The task is to find, among 9 crystals that contain zinc, a crystal with an elastic constant C13 of 29 GPa, to within 3 GPa, calculating one candidate at a time with MACE-MPA-0+D3(BJ) in MACE.

Here is the formation energy for each candidate, taken from earlier calculations:

| candidate | structure | formation energy (eV/atom) |
|---|---|---|
| ZnO | wurtzite | -1.5748 |
| Zn3Hg3Te5Se | P3m1 | -0.2342 |
| Mg4Zn3O7 | R-3m | -2.3321 |
| MgZnCdO3 | P3m1 | -1.8178 |
| MgZn3CdS5 | R3m | -0.9371 |
| Mg3ZnGe2O8 | P-3m1 | -2.2842 |
| ZnCd2Te2S | P3m1 | -0.3692 |
| Zn4SiGeO8 | I-4 | -1.9622 |
| La2ZnO4 | I4/mmm | -2.9895 |

For crystals that contain zinc, earlier results show that the formation energy and the elastic constant C13 mostly move in opposite directions, with a higher formation energy going along with a lower elastic constant C13, and that guides the search.

Beginning with Zn4SiGeO8, we get an elastic constant C13 of 111 GPa. We're above the target, so we pick Zn3Hg3Te5Se, whose formation energy of -0.2342 eV/atom is higher. That gives 30 GPa. With that result, close to 29 GPa, this crystal is the one the search was looking for.